Share of P replaced by Sb needed to reach a target lattice parameter b in Ga2BP3 (Cc)

Using PET-MAD-S 1.6 in UPET 0.3.1, we determine at which share of P replaced by Sb the lattice parameter b of Ga2BP3 (Cc) comes to 12.466 Å, within 0.070 Å. The runs were limited to 0, 33.3, 50, 83.3 and 100 %, and any answer has to be chosen from among these settings.

A first calculation at 83.3 % yields 12.215 Å. This is too low, and with only one run it is not yet clear which way to go. A second run is therefore made at 100 %, giving 12.418 Å. The value is within the tolerance, which completes the search after two runs.